### Adjusting biaxial strain in the (001) plane to reach a target strain normal to the plane in Ta (bcc)

Target for this search: a strain normal to the plane of -1.263 % for Ta (bcc), within 0.100 %, set by choosing the biaxial strain in the (001) plane. The runs are done with PBE in VASP. At present, the calculations can be carried out at -1, -0.5, +0.5 and +1 % only.

At +0.5 %, the first result is -0.634 %. Our value at this stage is too high, and a crystal that is stretched in a plane usually gets thinner across it. The next setting is therefore +1 %, with a result of -1.255 %. The search is complete after two runs, since the value meets the tolerance.